Target: density of Ba2ScCu3O7 (Pmmm) equal to 6.23 g/cm³, tolerance 0.02 g/cm³. Variable: pressure. Method: r2SCAN. Program: the unnamed code. Runs are available only at the following settings: 0, 2, 4 and 8 GPa.

First run: setting 4 GPa, result 6.43 g/cm³. The current result is too high. It is known that pressure raises the density. Accordingly, 2 GPa is chosen next. Result: 6.33 g/cm³. Assuming a linear dependence between the last two runs gives 0.0 GPa. The closest setting available, 0 GPa, yields 6.23 g/cm³. This meets the target within the tolerance, which concludes the search.